Searching crystals that contain phosphorus for a wanted effective electron mass

Which of these 11 crystals that contain phosphorus has an effective electron mass of 0.34 mₑ, within 0.01 mₑ? The effective electron mass is calculated with SCAN in GPAW 26.7.0, one candidate at a time. All geometries were relaxed with PBEsol first, and the values here were calculated on those. The minimum direct gap of every candidate is already known from earlier calculations:

| candidate | minimum direct gap (eV) |
|---|---|
| Al3As2P (P3m1) | 2.56 |
| Ga2In4As3P3 (Cm) | 0.56 |
| InB3P4 (I-42m) | 0.83 |
| In2BP3 (I-4m2) | 0.58 |
| GaBP2 (P3m1) | 1.40 |
| Al4Ga2As5P (P3m1) | 1.39 |
| Al2BAs2P (P3m1) | 0.90 |
| GaIn2As2P (Cm) | 0.45 |
| Al2InAs2P (P3m1) | 1.37 |
| Mg3P2 (P-3m1) | 2.51 |
| Al3P2N (P3m1) | 0.48 |

Since earlier results for crystals that contain phosphorus show a larger minimum direct gap mostly going with a larger effective electron mass, the search follows that pattern when choosing candidates. The search begins with InB3P4, at 0.30 mₑ. The result is below the target, so the next candidate should have a larger minimum direct gap. Al2BAs2P, with 0.90 eV, comes out at 0.15 mₑ. That went the wrong way: Al2BAs2P is further from the target, which shows that the minimum direct gap doesn't decide everything. We carry on. Since that is too low, we pick Mg3P2, whose minimum direct gap is larger at 2.51 eV. Its result is 0.34 mₑ. This is the crystal the search was after, found after three runs.